### Finding a crystal with a set band gap among crystals that contain gallium

Which of 13 crystals that contain gallium has a band gap of 4.2 eV, within 0.1 eV? The search answers this by calculating one candidate at a time with HSE06@PBE in GPAW 26.7.0. Before these calculations, all structures were relaxed with PBE. The mean atomic mass is known for all candidates. The table lists it.

```
candidate    structure  mean atomic mass (u)
AlGa2N3             Cc                    35
Ga6AsP5           P3m1                    54
LaGa2BiO6        I-42m                    58
CsGaSe3         P2_1/c                    88
Al2GaAs2P        I-4m2                    51
Al2Ga2Sb3As         C2                    79
AlGa4As4P           Cm                    64
Ga3PN2          Cmc2_1                    45
YAlGaN3           P2_1                    38
GaInAg2S4          I-4                    66
AlGaTeO6       P-42_1m                    36
GaIn2BiSe6          R3                    98
Al5GaN6           P31m                    24
```

Among crystals that contain gallium, a higher mean atomic mass mostly goes with a smaller band gap. The search uses this to pick candidates. Candidate 1 is GaIn2BiSe6, with a band gap of 1.2 eV. This is below the target. The next crystal is Ga3PN2, whose mean atomic mass of 45 u is lower. It gives 2.6 eV. This result is too low. A crystal with a lower mean atomic mass is therefore next. This is Al5GaN6, with a mean atomic mass of 24 u. It gives 4.9 eV. The straight line through the last two results points to a mean atomic mass of about 30 u. The next candidate is AlGa2N3, at 35 u. Its value is 3.6 eV. This search found no crystal that meets the target of 4.2 eV. After four runs, the expected mean atomic mass lies between 24 u and 35 u. None of the candidates not yet tried has a value there. The closest result came from AlGa2N3, at 3.6 eV.